Finding the biaxial strain in the (100) plane that gives BiI (C2/m) a chosen minimum direct gap

At which biaxial strain in the (100) plane does the minimum direct gap of BiI (C2/m) come to 0.84 eV, within 0.01 eV? This is answered with r2SCAN+D3(BJ) in GPAW. Values can be obtained at -0.5, 0, +0.5 and +1 %, but not in between.

At 0 %, the first run gives 0.97 eV. The value is too high. The direction is not yet known. A second run at -0.5 % gives 1.04 eV.

A straight line through the last two runs reaches the target at about +0.93 %. The nearest setting available is +1 %. It gives 0.84 eV. This meets the target of 0.84 eV within the tolerance. The search is complete.